# Controlling the mean nearest-neighbour distance of GaIn3N4 (P3m1) through the biaxial strain in the (0001) plane

Calculations with CHGNet 0.3.0 in the chgnet package were used to establish the biaxial strain in the (0001) plane at which GaIn3N4 (P3m1) attained a mean nearest-neighbour distance of 2.087 Å, with a tolerance of 0.001 Å. The grid of settings comprised -2, -1, 0, +1 and +2 % only.

At 0 %, the initial calculation yielded 2.095 Å.

The result was too high. It is known that stretching a crystal usually moves its atoms apart. The search therefore moved to -1 %, and this run gave 2.087 Å.

This agreed with the target of 2.087 Å within the tolerance, and no more runs were needed after two runs.